# A crystal with a chosen effective hole mass among single layers that contain selenium

Which of 10 single layers that contain selenium has an effective hole mass of 0.23 mₑ, within 0.03 mₑ? Runs with PBE+D3(BJ) in VASP test one candidate at a time.

Known values of minimum direct gap from earlier calculations are given in the table for each candidate.

```
candidate     minimum direct gap (eV)
GaIn5Se5S                       1.788
Ga2Sb4Te3Se6                    0.911
W4Se7S                          1.629
Bi2Sb4Te3Se6                    1.124
BiSb5Te6Se3                     0.944
SnSb2Te2Se2                     0.479
Hf2Sn2Se5S3                     1.249
ZrHfSe4                         0.415
Bi2Sb4Te6Se3                    1.026
MgIn2Se4                        0.843
```

Guide for the search: in earlier results for single layers that contain selenium, the effective hole mass is mostly larger where the minimum direct gap is larger. Ga2Sb4Te3Se6 is calculated first. The effective hole mass is 0.53 mₑ. This is too high. The next choice is SnSb2Te2Se2, whose minimum direct gap is smaller, at 0.479 eV. It gives 0.21 mₑ. This crystal meets the target. The search is complete.